Among 11 crystals that contain titanium, the workflow seeks one with an elastic constant C33 within 10 GPa of 293 GPa, calculating the elastic constant C33 with PET-OMat-S in UPET 0.3.1 for one candidate at a time.

The table lists the formation energy for each candidate, taken from earlier calculations.

```
candidate           formation energy (eV/atom)
TiW4 (R-3m)                            −0.0925
ZrHfTi4N6 (P3m1)                       −1.7610
MgTiN2 (P3m1)                          −1.2287
Ti2VMoSi8 (P4/mmm)                     −0.4132
Ti2Pt2SiGe (P-4m2)                     −0.9135
Ti2InS3 (P-3m1)                        −1.0955
Ti3Ag5 (P4/mmm)                         0.0677
Ti2Cu2Ag (R3m)                          0.0992
SrTiNi2P2 (R3m)                        −0.7359
TiB (I4_1/amd)                         −0.8068
HfTi6N7 (I4/mmm)                       −1.7747
```

Among crystals that contain titanium, earlier results show that a higher formation energy mostly goes with a lower elastic constant C33. This guides the choice of candidates.

1. TiB comes first and gives 385 GPa.
2. Too high. A candidate with a higher formation energy is next, Ti2VMoSi8 (−0.4132 eV/atom), which gives 286 GPa.

The crystal therefore meets the target 293 GPa, which completes the search.